Finding a crystal with a wanted ionisation energy among films that contain oxygen

Which of these 10 films that contain oxygen reaches an ionisation energy of 5.82 eV, to within 0.10 eV? To find out, we run r2SCAN+D4 calculations in the unnamed code, one crystal after another. Here is the band gap for each candidate, as found in earlier calculations.

| candidate | crystal structure | film | band gap (eV) |
|---|---|---|---|
| MgO(11-20) | wurtzite | 9.9 Å | 3.799 |
| Mg3ZnO4(110) | P4/mmm | 6.3 Å | 2.941 |
| Sr3Al2O6(101) | I4/mmm | 7.4 Å | 2.966 |
| LaBiTeO2(100) | I4mm | 8.1 Å | 1.804 |
| Th2CeO6(001) | Immm | 17.5 Å | 1.982 |
| Ga2O3(11-20) | R-3 | 5.1 Å | 2.858 |
| ThSiO4(100) | I4_1/amd | 10.7 Å | 4.926 |
| ZnCdO2(110) | P4/mmm | 9.0 Å | 0.300 |
| LaAlO3(11-20) | R-3c | 5.4 Å | 4.157 |
| Ba2Sr2P2O(100) | I4/mmm | 9.6 Å | 0.924 |

Previous results for films that contain oxygen show ionisation energy mostly increasing with band gap, so the candidates are chosen with that in mind.

We start with LaBiTeO2(100), which gives 4.02 eV. That is too low, so we move to a crystal with a larger band gap: MgO(11-20), at 3.799 eV. It gives 5.86 eV. That matches 5.82 eV within the tolerance, so this crystal is the one, found after two runs.